The aim is to find, by calculation with rigid-ion Morse in LAMMPS, the biaxial strain in the (001) plane for which the volume per atom of Si3GeO8 (C2) equals 15.18 Å³ within 0.10 Å³. Calculations are available at 0, +1.5, +3 and +4.5 % and at no other settings.

At 0 %, the starting point, the result is 14.49 Å³. With the current result too low, the next step follows from the fact that stretching a crystal usually gives it more volume. That step is +3 %, and its value is 15.94 Å³. According to a straight line through the two most recent results, the target lies at about +1.4 %. Since the nearest setting available is +1.5 %, the next run is made there and gives 15.14 Å³. With this result inside the tolerance, the search stops here, having taken three runs.